# Crystals of space group I-4m2 screened for a target minimum direct gap

From a set of 14 crystals of space group I-4m2, a crystal with a minimum direct gap of 2.94 eV (tolerance 0.10 eV) is sought. The calculations are carried out with PBEsol in VASP 6.6.1, for one candidate at a time. The following table lists the mean nearest-neighbour distance of the candidates, taken from previous calculations.

| candidate | mean nearest-neighbour distance (Å) |
|---|---|
| ZrTi2GeO8 | 1.832 |
| Cd5Te3Se2 | 2.719 |
| Si2Ge | 2.382 |
| Al2InSbP2 | 2.472 |
| Cd2HgSeS2 | 2.553 |
| LaYV2O8 | 1.823 |
| Si3GeSn2 | 2.512 |
| Zn2CdSe3 | 2.481 |
| Al2Ga3As5 | 2.455 |
| YNbSiGeO8 | 1.767 |
| BeCd2Te2Se | 2.559 |
| ScPbSe2I | 2.766 |
| B3Sb2As | 2.183 |
| InSi2SbO8 | 1.717 |

Previous results for crystals of space group I-4m2 suggest that the minimum direct gap is mostly smaller when the mean nearest-neighbour distance is larger, and the candidates are chosen accordingly.

1. The search begins with BeCd2Te2Se, for which the calculated minimum direct gap is 0.94 eV.
2. This lies below the target. With its smaller mean nearest-neighbour distance of 1.767 Å, YNbSiGeO8 is calculated next and gives 3.15 eV.
3. The straight line defined by the last two results meets the target at a mean nearest-neighbour distance of approximately 1.842 Å. The next calculation is therefore for ZrTi2GeO8, whose mean nearest-neighbour distance of 1.832 Å is the closest available, and it gives 1.81 eV.
4. A linear estimate from the two most recent results places the target near a mean nearest-neighbour distance of 1.777 Å. The closest remaining candidate is LaYV2O8 (1.823 Å), which yields 2.98 eV.

This is close enough to the target of 2.94 eV, and the search concludes with this crystal after four runs.